Target: a volume per atom of 18.296 Å³ (within 0.030 Å³) for Cs2TiF6 (P-3m1). The biaxial strain in the (0001) plane is varied and each setting is calculated with WC in SIESTA. The entries for this crystal cover -1.5, -0.75, 0, +0.75 and +1.5 % and no other settings.

The search begins at 0 % with a result of 17.983 Å³. The last result is too low. As stretching a crystal usually gives it more volume, the next candidate is +0.75 %, whose run gives 18.138 Å³. By linear estimate from the last two runs, the target lies near +1.51 %. The run at +1.5 %, the closest setting available, gives 18.289 Å³. This satisfies the tolerance. No more settings are tried.

The runs described above appear in the following table in order of execution.

| strain (%) | volume per atom (Å³) |
|---|---|
| 0 | 17.983 |
| 0.75 | 18.138 |
| 1.5 | 18.289 |